**Finding the pressure that gives CdSe (wurtzite) a chosen mean nearest-neighbour distance**

What pressure brings the mean nearest-neighbour distance of CdSe (wurtzite) to 2.6231 Å? We accept anything within 0.0010 Å and find it with AM05 calculations in Quantum ESPRESSO. The settings we can run are 0, 0.5, 1 and 1.5 GPa, and those are the only ones available to us.

We begin at 0 GPa, which gives 2.6401 Å. The result is too high. It helps to recall that pressure usually brings the atoms closer together. Following that, we try 0.5 GPa, which gives 2.6317 Å. Putting a straight line through the last two results puts the target at roughly 1.01 GPa. The closest setting is 1 GPa, and there we get 2.6236 Å. Close enough, so no further runs are needed.